Searching crystals that contain indium for a given density

Among 15 crystals that contain indium, one with a density of 4.55 g/cm³ is sought, within 0.20 g/cm³. The density comes from PBE runs in GPAW, one candidate after the other.

For every candidate the mean atomic mass is known in advance:

\begin{tabular}{lrr}
\hline
candidate & structure & mean atomic mass (u) \\
\hline
In4Sb3As & P-43m & 112.44 \\
GaInS3 & R3c & 56.14 \\
In2AuBi & F-43m & 158.90 \\
NaInSe2 & R-3m & 73.94 \\
In2O3 & Ia-3 & 55.53 \\
LiInO2 & I4\_1/amd & 38.44 \\
Al3In3Co2Au2 & Pm & 93.72 \\
InBi & NiAs type & 161.90 \\
Ga2InAs3 & C222\_1 & 79.84 \\
Y2InTl5 & I4/mmm & 164.32 \\
In6TeC3S2 & Cm & 76.39 \\
InPt3 & Cu3Au type & 175.01 \\
Sc4GaIn & P-6m2 & 60.73 \\
YInAg & I4mm & 103.87 \\
Zn3InAs2P & P-6m2 & 70.25 \\
\hline
\end{tabular}

The choice is guided by earlier results for crystals that contain indium: where the mean atomic mass is higher, the density is mostly higher as well.

First: YInAg. Result: 7.33 g/cm³.

Too high. Next comes Sc4GaIn, with a lower mean atomic mass of 60.73 u. Result: 4.61 g/cm³.

That matches 4.55 g/cm³ within the tolerance. The search stops after two runs.